Among 15 crystals of two elements, a crystal with a longitudinal speed of sound of 9.5 km/s, within 0.3 km/s, is sought. Each candidate is calculated in turn with MACE-MPA-0 using MACE. Values of volume per atom for all candidates are available from previous calculations:

```
candidate           volume per atom (Å³)
VSi2 (P6_222)                       12.6
AgMo (R-3m)                         16.5
NaBi3 (Cu3Au type)                  30.6
FePd3 (Pmmn)                        14.8
LiGa3 (Cu3Au type)                  17.0
AlSb (NiAs type)                    23.7
TcW3 (Pm-3n)                        15.4
Ni3Pd2 (C2/m)                       12.8
MgO (rock salt)                      9.6
TaO2 (Pa-3)                         11.0
Fe3Co (Fm-3m)                       11.8
La7Co3 (P6_3mc)                     27.8
CoSi2 (fluorite)                    13.0
MnS (rock salt)                     16.8
GaN (zinc blende)                   11.7
```

Among crystals of two elements, those with a larger volume per atom have mostly had a lower longitudinal speed of sound in earlier results, and the search uses this as a guide.

Candidate 1 is FePd3, and the result is 4.7 km/s.

Since the value falls short of the target, a crystal with a smaller volume per atom is chosen next. This is MgO, at 9.6 Å³, which gives 9.3 km/s.

This matches the target within the tolerance, so this crystal is the one sought.